Setting the biaxial strain in the (10-10) plane to match a wanted strain normal to the plane for ZnO (wurtzite)

The question here is at which biaxial strain in the (10-10) plane the strain normal to the plane of ZnO (wurtzite) reaches 2.0 %, within 0.3 %. We answer it with PBEsol calculations in VASP. Calculations are possible at -2.4, -1.2, +1.2 and +2.4 %, and at no other settings.

We start at +2.4 % and get −2.7 %. The result so far is too low. Since a crystal that is stretched in a plane usually gets thinner across it, the next run moves to +1.2 %, which gives −1.4 %. Drawing a straight line through the last two points puts the target near −1.9 %. We run at −2.4 %, the closest setting we can use, and get 2.8 %. A linear estimate from the last two runs suggests −1.7 %. The nearest setting on offer is −1.2 %, and it gives 1.4 %. The search ends without a match. The target 2.0 % lies between the results for −2.4 % and −1.2 %, which are neighbouring settings, but neither result is within the tolerance. The closest is −1.2 %, with 1.4 %. A straight line between the two results reaches the target at about −1.7 %.